**Candidates among crystals of 5 elements for a set effective electron mass**

Which of 11 crystals of 5 elements has an effective electron mass of 0.09 mₑ, within 0.01 mₑ? The effective electron mass is calculated for one candidate at a time with PBE+D3(BJ) in CP2K.

Known band gaps from earlier calculations, one per candidate:

```
candidate,structure,band gap (eV)
BaSrMgTeO6,F-43m,1.6
Zn6Cd2Te2SeS5,Cmm2,0.9
Zn4SiGeSn2N8,P1,1.3
Al2In2SbAs2P,Pmm2,0.5
MgZnCd2Sn4O12,R3,1.2
Al5GaTl6Se9S3,P31m,0.5
Na4MgTe2BrCl,I4mm,0.6
BaInBO3F2,P-62c,3.5
BaCaMgTeO6,F-43m,1.7
AlGa3In4Se6S2,P3m1,0.5
Zn3CdTeSe2S,Cmm2,0.9
```

Among crystals of 5 elements, a larger band gap has mostly gone with a larger effective electron mass in earlier results, and the search uses this. We begin with BaInBO3F2. Its effective electron mass comes out as 0.51 mₑ. To bring the value down, the next choice has a smaller band gap: Zn3CdTeSe2S, with 0.9 eV, giving 0.09 mₑ. This crystal is the match, and the search concludes.